Calculations with PBEsol in GPAW 26.7.0 were run to find the share of Zn replaced by Hg that brought the volume per atom of Zn2TeS (P3m1) to 26.4 Å³ within 0.3 Å³. No runs could be made outside the settings 0, 25, 50, 75 and 100 %.

A first calculation at 100 % returned 29.9 Å³.

The initial setting was at one end of the range, and the result was too high. All remaining candidates lay on one side of it. The next run used 50 % and gave 26.6 Å³.

The tolerance was met, and the search ended here.